We asked at which biaxial strain in the (001) plane the Fermi velocity of Pt (fcc) reaches 4.49 ×10⁵ m/s, to within 0.01 ×10⁵ m/s, and answered this with LDA calculations in VASP 6.6.1. Only the settings -1.2, 0, +1.2 and +2.4 % are accessible in these calculations.

At 0 %, the first calculation yields 4.47 ×10⁵ m/s. The result is too low, but with only one point the direction of change is unknown. A second run at +2.4 % gives 4.37 ×10⁵ m/s.

The value moved away from the target instead of toward it. A run on the other side, at -1.2 %, yields 4.49 ×10⁵ m/s. That result lies within the tolerance, so the search stops after three runs.

For reference, every run discussed so far is collected in the following table in the order it was made.

```json
[
  {"strain (%)": 0, "mean Fermi velocity (×10⁵ m/s)": 4.47},
  {"strain (%)": 2.4, "mean Fermi velocity (×10⁵ m/s)": 4.37},
  {"strain (%)": -1.2, "mean Fermi velocity (×10⁵ m/s)": 4.49}
]
```